# A hunt through crystals that contain aluminium for a given effective hole mass

There are 14 crystals that contain aluminium to choose from. We want one with an effective hole mass of 0.720 mₑ, give or take 0.060 mₑ. Each candidate is calculated in turn with mBJ in VASP. The structures themselves were not relaxed here. That was done before, with PBEsol. Past calculations have worked out the minimum direct gap for each of these crystals. The table below collects them.

| candidate | structure | minimum direct gap (eV) |
|---|---|---|
| Al2BP3 | I-4m2 | 1.77 |
| Sc2AlBiO6 | Cm | 2.96 |
| Ga3AlAs4 | R3m | 1.67 |
| Al3InAs2P2 | Pmm2 | 2.06 |
| AlGa2N3 | P6_3mc | 3.64 |
| AlGa3Sb4 | Pmm2 | 1.09 |
| AlGaIn2P4 | R3m | 1.78 |
| AlGaO3 | R3c | 5.97 |
| AlGa2InSb4 | Cm | 0.59 |
| YScAlN3 | Imm2 | 2.03 |
| Al4SbAs3 | R3m | 1.45 |
| Al2Ga2Bi2Se9 | Pbam | 1.10 |
| Al2InAsP2 | I-4m2 | 2.51 |
| Al3As2P | P3m1 | 2.95 |

The choice follows a trend seen in earlier results for crystals that contain aluminium. In these crystals, the effective hole mass mostly rises with the minimum direct gap. A larger minimum direct gap usually means a larger effective hole mass. Al4SbAs3 comes first. It gives 0.313 mₑ. The result is below the target. We turn to a crystal with a larger minimum direct gap: Al2InAsP2, at 2.51 eV. Its result is 0.332 mₑ. That falls short. Next is AlGa2N3, whose minimum direct gap is larger at 3.64 eV. The calculation yields 0.700 mₑ. This crystal is the one that was sought, and the search stops.